The target is a maximum zone-centre phonon frequency without LO shift of 160.75 cm⁻¹, with a tolerance of 8.00 cm⁻¹, and the candidates are 15 elemental crystals. Their maximum zone-centre phonon frequency without LO shift is calculated one by one with EAM in LAMMPS 22 Jul 2025.

For each candidate, the volume per atom is already known from earlier calculations. These values are listed below.

```
candidate  structure  volume per atom (Å³)
Cu          P6_3/mmc                  11.9
Au              R-3m                  17.0
Re               hcp                  14.7
Pb               hcp                  30.4
Ru               hcp                  13.6
Re          P6_3/mmc                  14.8
Au          P6_3/mmc                  17.0
Pd               hcp                  14.8
Zr            P6/mmm                  23.4
Co               hcp                  11.1
Ag              R-3m                  17.1
Pd          P6_3/mmc                  14.8
Ag            P6/mmm                  17.7
Ni          P6_3/mmc                  10.8
Au               hcp                  17.0
```

Earlier results for elemental crystals indicate that a larger volume per atom mostly goes together with a lower maximum zone-centre phonon frequency without LO shift. The choice of candidates was based on this.

The first candidate is Pd (hcp), and its maximum zone-centre phonon frequency without LO shift comes out as 204.68 cm⁻¹.

With the result too high, Ag (P6/mmm) is chosen next for its larger volume per atom of 17.7 Å³. It gives 166.03 cm⁻¹.

This value meets the target within the tolerance, so this crystal is the one being looked for.